Matching a required mean nearest-neighbour distance among crystals of space group R3m that contain nitrogen

Among 11 crystals of space group R3m that contain nitrogen, one with a mean nearest-neighbour distance of 2.1090 Å to within 0.0200 Å is sought. Each candidate in turn is calculated with PET-MAD-S 1.6 in UPET 0.3.1.

For all candidates, the mean atomic mass is known beforehand. It is listed below.

| candidate | mean atomic mass (u) |
|---|---|
| AlInSbN | 69.39 |
| In2SbN | 91.35 |
| AlBN2 | 16.45 |
| TaVCN | 64.48 |
| Ga3AlN4 | 36.52 |
| In4AsP2N | 76.27 |
| ZrHf4CN4 | 87.32 |
| AlInAsN | 57.68 |
| AlGaAsN | 46.41 |
| Hg2NF | 108.55 |
| CaScAgN2 | 44.18 |

Previous results for crystals of space group R3m that contain nitrogen show mean atomic mass and mean nearest-neighbour distance rising mostly together, those with a higher mean atomic mass having a larger mean nearest-neighbour distance. This guides the selection. AlBN2 is taken first, with a result of 1.6425 Å. This is too low, so a crystal with a higher mean atomic mass comes next: In4AsP2N, with a mean atomic mass of 76.27 u. It gives 2.4194 Å. A linear estimate from the last two results places the target near a mean atomic mass of 52.37 u. The closest remaining candidate is AlInAsN, at 57.68 u, which yields 2.1369 Å. The result is too high. The next candidate therefore has a lower mean atomic mass: AlGaAsN, at 46.41 u, which gives 2.0973 Å. The result agrees with 2.1090 Å within the tolerance, which identifies this crystal as the one sought.